At which share of Li replaced by Na does the band gap of LiF (rock salt) reach 6.61 eV, within 0.10 eV? Calculations with WC in FLEUR MaX-R8.1 answer this. Before these calculations, all structures had been relaxed with PBEsol. Calculations are available only at 0, 25, 75 and 100 %.

The search starts at 100 %, which gives 6.28 eV.

Too low at the end of the range: the first run leaves only one side to search. Running 25 % next gives 7.80 eV.

Through the last two results, a straight line meets the target at about 84 %, so the next run is at 75 %. It gives 6.61 eV.

The search therefore ends, since the result is within the tolerance.